At what biaxial strain in the (0001) plane does the volume per atom of RbYS2 (R-3m) come to 28.358 Å³, to within 0.040 Å³? I looked for it with SevenNet-l3i5, run in SevenNet. At the moment the only settings I can compute are -0.8, 0, +0.8 and +1.6 %.

I started at 0 %. That gives 27.779 Å³.

The current value is too low. The relevant fact here is that stretching a crystal usually gives it more volume. Following it, the next setting is +0.8 %. That run gives 28.074 Å³.

The linear estimate from the last two runs is about +1.57 %. I used +1.6 %, the closest setting, and got 28.367 Å³.

That result meets the target within the tolerance. No further runs are needed.